## Finding the pressure at which Ru (hcp) has the desired mean nearest-neighbour distance

For Ru (hcp), the pressure is sought at which the mean nearest-neighbour distance equals 2.631 Å to within 0.002 Å. The calculations use PBEsol in VASP 6.6.1. The runs are restricted to the settings 0, 4, 8, 12 and 16 GPa. Intermediate values cannot be computed.

Starting at 12 GPa, the result is 2.603 Å. As pressure usually brings the atoms closer together, and the present result is too low, the setting 8 GPa lies on the appropriate side. Its run gives 2.611 Å.

The last two runs, joined by a straight line, point to about -2.0 GPa. At 0 GPa, the nearest setting available, the result is 2.630 Å. Since this is within the tolerance, the search is closed, having taken three runs in total.